## A search of crystals that contain oxygen for a chosen minimum direct gap

A minimum direct gap of 4.2 eV, within 0.1 eV, is sought among 10 crystals that contain oxygen. The minimum direct gap of each candidate is obtained separately from a G0W0@PBE calculation in VASP 6.6.1. Structural relaxation was done separately, with PBE, prior to the calculations reported here. What is known beforehand is the mean atomic mass of each candidate, as given below.

| candidate | structure | mean atomic mass (u) |
|---|---|---|
| LaAl2BiO6 | Imm2 | 50 |
| LaScO3 | P3m1 | 46 |
| MgBe3O4 | P3m1 | 14 |
| GaInO3 | P6_3/mmc | 47 |
| AlGaAg2O4 | P-3m1 | 47 |
| ZrHfSnO6 | P3m1 | 54 |
| WO3 | P6/mmm | 58 |
| ZrHf2GeO8 | Pmm2 | 54 |
| InHO2 | Pmn2_1 | 37 |
| Li2TaPO6 | P4/m | 32 |

Among crystals that contain oxygen, a higher mean atomic mass has generally gone together with a smaller minimum direct gap in earlier results, which helps to decide which candidate to try. The first candidate is Li2TaPO6, with a calculated minimum direct gap of 4.5 eV. That is too high, so a crystal with a higher mean atomic mass is chosen next: LaScO3, whose mean atomic mass is 46 u. It gives 5.5 eV. With LaScO3 the value went the wrong way, despite what the mean atomic mass suggested, so more than the mean atomic mass is at work here. Further candidates follow. To bring the result down, a crystal with a higher mean atomic mass is needed, and WO3, with a mean atomic mass of 58 u, gives 1.8 eV. Following a straight line through the last two results, the target should lie at a mean atomic mass of about 50 u. The nearest candidate still available is LaAl2BiO6, with 50 u, and it gives 4.6 eV. As the result is too high, the search moves to a higher mean atomic mass and takes ZrHfSnO6 (54 u), which comes out at 4.2 eV. This meets the target of 4.2 eV within the tolerance, so this crystal is the match, after five runs.